The mean nearest-neighbour distance of crystals that contain silicon and the search for a target value

The task was to find which of 13 crystals that contain silicon had a mean nearest-neighbour distance of 2.61 Å, within 0.02 Å. The mean nearest-neighbour distance was calculated with PBEsol in VASP for one candidate at a time. The following table lists the candidates with their mean atomic mass, which did not need to be calculated.

```json
[
  {"candidate": "La5Si3", "structure": "P6_3/mcm", "mean atomic mass (u)": 97},
  {"candidate": "ZrNiSiGe", "structure": "Pm", "mean atomic mass (u)": 63},
  {"candidate": "La4Zr2SiO12", "structure": "R-3", "mean atomic mass (u)": 50},
  {"candidate": "SiGe4Sn5", "structure": "Cm", "mean atomic mass (u)": 91},
  {"candidate": "HfTiTa2Si8", "structure": "P2", "mean atomic mass (u)": 68},
  {"candidate": "AgRu3Si2", "structure": "P6/mmm", "mean atomic mass (u)": 78},
  {"candidate": "Co5Ni2Si2Ge2", "structure": "P3m1", "mean atomic mass (u)": 56},
  {"candidate": "CoNi4Pt3Si8", "structure": "Cm", "mean atomic mass (u)": 69},
  {"candidate": "SiSn2CO8", "structure": "Cmmm", "mean atomic mass (u)": 34},
  {"candidate": "ZnSiAs2", "structure": "I-42d", "mean atomic mass (u)": 61},
  {"candidate": "Si3Ge5", "structure": "R3m", "mean atomic mass (u)": 56},
  {"candidate": "Ni3Ir2RuSi3", "structure": "Amm2", "mean atomic mass (u)": 83},
  {"candidate": "ZrCoMoSi2", "structure": "I-4m2", "mean atomic mass (u)": 60}
]
```

The choice was guided by earlier results for crystals that contain silicon, in which a higher mean atomic mass was mostly found together with a larger mean nearest-neighbour distance. I started with Ni3Ir2RuSi3, which gave 2.30 Å. To bring the value up, a candidate with a higher mean atomic mass was needed. The choice was La5Si3, at 97 u, and its result was 3.09 Å. A linear estimate based on the last two results gave a mean atomic mass of about 88 u. The closest remaining candidate, SiGe4Sn5 at 91 u, gave 2.54 Å. After three runs, the search ended without a match. Based on the results so far and the rule that guided the search, the wanted crystal should have had a mean atomic mass between 91 u and 97 u, but none of the untried candidates fell in that range. The closest result was that of SiGe4Sn5, at 2.54 Å.